Using HSE06@PBE in GPAW 26.7.0, we search for the biaxial strain in the (0001) plane that gives WMoTe2Se2 (P3m1) a minimum direct gap of 1.804 eV, within a tolerance of 0.009 eV. The crystal structures had been relaxed beforehand, using rev-vdW-DF2. In this set of calculations, runs are possible at -2, -1, 0 and +1 % and nowhere in between.

We start at 0 % and get 1.706 eV. The value is too low, and one run alone does not show the direction, so we add a run at -2 %. Result: 1.831 eV.

With the target enclosed by -2 % and 0 %, we pick -1 % from between them and get 1.809 eV. This is within the tolerance, and no further runs are needed.